Crystals of four elements: screening by minimum direct gap

Which of 11 crystals of four elements has a minimum direct gap of 3.50 eV, within 0.10 eV? To answer this, the minimum direct gap is computed for each candidate in turn, with RPBE in VASP.

Earlier calculations give the following values of formation energy for the candidates.

```
candidate           formation energy (eV/atom)
LaLu2YO6 (P4/mmm)                        -2.89
VInSi2O8 (I-4m2)                         -1.95
LaLuAl2O6 (R32)                          -3.08
LaScAl2O6 (R32)                          -3.00
BaSrZr2O6 (Pmm2)                         -3.10
BaTiAl2O6 (I-42m)                        -2.48
ScAl2InN4 (R3m)                          -0.71
ScVSi2O8 (I-4m2)                         -2.40
ZrHfPb2O6 (P4/mmm)                       -2.35
Ba2TaAlO6 (Fm-3m)                        -2.78
YVSi2O8 (I-4m2)                          -2.40
```

In selecting candidates, use was made of the observation that crystals of four elements with a higher formation energy mostly have a smaller minimum direct gap, according to earlier results. Starting with YVSi2O8, the calculated value is 0.75 eV. Since the result is too low, BaSrZr2O6 is chosen next for its lower formation energy of -3.10 eV/atom. Its calculated value is 3.53 eV. Its value lies within the tolerance, and it is thus the crystal sought.